Among 16 crystals of space group Cm, the aim was a minimum optical phonon frequency of 83 cm⁻¹ to within 5 cm⁻¹. Each candidate was calculated in turn with PET-OMAD-S in UPET.

The volume per atom of each candidate was known from earlier calculations:

```
candidate    volume per atom (Å³)
Al2Ga3InN6                 11.691
Ga2CdSnSb4                 31.292
Zr2AlWN4                   10.917
Y2ScInN4                   13.105
TaSi3C4                    10.626
Ta5WN6                     11.129
Si5SnC2                    16.156
TaNbSi2Ge2                 15.189
B4Sb2AsP                   14.957
Ti3Mo3Ge5                  17.446
Ga3In3As2P4                23.620
NaLuC4                     14.816
Ga2InBi2As                 30.245
SiSnC                      16.581
ZrSi2Ge2C                  17.724
Pb4IBr7                    36.980
```

The choice was guided by earlier results for crystals of space group Cm: a larger volume per atom mostly went with a lower minimum optical phonon frequency. The minimum optical phonon frequency of TaNbSi2Ge2, the first candidate, was 138 cm⁻¹. The value exceeded the target, so we moved to a larger volume per atom and took Ga2InBi2As (30.245 Å³), which gave 30 cm⁻¹. The linear estimate pointed to a volume per atom of about 22.856 Å³. Among the remaining candidates, Ga3In3As2P4 was nearest with 23.620 Å³, and it gave 51 cm⁻¹. The result was below the target, so ZrSi2Ge2C came next, at a smaller volume per atom of 17.724 Å³. It gave 86 cm⁻¹. That matched the target of 83 cm⁻¹, so the search stopped after four runs.